Which strain along [001] under uniaxial stress brings the volume per atom of Ga3InSbAs3 (Cm) to 25.607 Å³, within 0.030 Å³? The answer is sought with LDA in SIESTA 5.4.2. Calculations are available only at the following settings: 0, +1.5, +3 and +4.5 %.

A first calculation at 0 % yields 25.215 Å³. So far the result is too low. It is known that stretching a crystal usually gives it more volume. The search therefore continues with +1.5 % and obtains 25.406 Å³. The last two runs, joined by a straight line, point to about +3.1 %. The run at +3 %, the nearest setting, gives 25.601 Å³. This lies within the tolerance of the target, so the search ends after three runs.